What pressure brings the shortest interatomic distance of HgS (zinc blende) to 2.335 Å? We accept anything within 0.010 Å and find it with PBEsol calculations in the unnamed plane-wave code. The list of possible settings is short: -1, 0, 0.9, 2.1, 4.5, 9, 15, 22.5 and 30 GPa. Nothing outside that list can be run.

The first run is at 2.1 GPa, and it gives 2.517 Å. The value so far is too high. We know that pressure usually brings the atoms closer together, so the next setting should be on the side this points to. That is 4.5 GPa, and it gives 2.491 Å. If we draw a straight line through the last two points, it hits the target near 18.90 GPa. So we run at 22.5 GPa, the closest available setting, and get 2.366 Å. A straight line through the two most recent points crosses the target at about 26.96 GPa. Running at the nearest setting, 30 GPa, gives 2.332 Å. This is close enough to 2.335 Å, and we can stop after four runs.